Among 9 crystals of four elements, I'm looking for one whose effective hole mass comes to 0.730 mₑ, within 0.070 mₑ. Method: PBEsol in FLEUR, one candidate per run. The crystal structures were relaxed with LDA beforehand. From earlier calculations, the band gap of each candidate is already known:

```
candidate           band gap (eV)
Y6AlInN8 (C2/m)               0.6
Ca4SiI2Br2 (P-42m)            0.3
GaBSbP (P3m1)                 0.6
Mg2TiGeO6 (R3)                3.4
YScAl2N4 (Pmmm)               0.6
GaIn2BiO6 (R3)                1.7
Y6GaInN8 (C2/m)               0.7
Mg4ZnCdO6 (P2/m)              2.6
KTlTeCl6 (R-3m)               2.2
```

Guide for the choice: in earlier results for crystals of four elements, those with a larger band gap mostly also have a larger effective hole mass.

1. Candidate 1 is Mg2TiGeO6, with an effective hole mass of 1.578 mₑ.
2. Too high. Going to a smaller band gap, I picked KTlTeCl6 (2.2 eV), which gives 1.939 mₑ.
3. Against the rule of thumb, KTlTeCl6 moved away from the target. Band gap is a guide, not the whole story. The next candidate, Ca4SiI2Br2, has a smaller band gap of 0.3 eV, since the last result was too high. It gives 0.541 mₑ.
4. Too low. Going to a larger band gap, I picked Y6AlInN8 (0.6 eV), which gives 0.693 mₑ.

This crystal fits the target of 0.730 mₑ. The search ends here.